Which of the 12 crystals of the WC type has a Fermi velocity of 4.34 ×10⁵ m/s, to within 0.09 ×10⁵ m/s? The Fermi velocity is calculated for one candidate at a time with SCAN in VASP. The geometries used here were obtained from an earlier relaxation with PBEsol. For all candidates, the mean atomic mass is available in advance:

| candidate | mean atomic mass (u) |
|---|---|
| CoCu | 61 |
| ZnCo | 62 |
| NbAs | 84 |
| TiCo | 53 |
| FeCo | 57 |
| FeNi | 57 |
| CoRh | 81 |
| TiRu | 74 |
| NbP | 62 |
| TiRh | 75 |
| CdCo | 86 |
| TiNi | 53 |

Among crystals of the WC type, a higher mean atomic mass has mostly gone with a higher Fermi velocity in earlier results. The search uses this to decide which candidate to try.

We begin with FeNi, which gives 3.96 ×10⁵ m/s.

The result lies below the target. We therefore move to a higher mean atomic mass and try NbP (62 u), which gives 3.50 ×10⁵ m/s.

The rule of thumb fails for NbP, whose result lies further from the target. The mean atomic mass alone does not decide the outcome, and the search carries on. As the value falls short of the target, a crystal with a higher mean atomic mass is chosen next. This is TiRu, at 74 u, and the result is 4.12 ×10⁵ m/s.

Too low. The next choice is TiRh, whose mean atomic mass of 75 u is higher, and it yields 2.75 ×10⁵ m/s.

The result for TiRh moved away from the target, contrary to the rule of thumb, so the mean atomic mass does not determine the outcome on its own. The search continues. Since the value is too low, CdCo is tried next because of its higher mean atomic mass of 86 u. Its result is 4.28 ×10⁵ m/s.

That matches the target within the tolerance, and the search stops.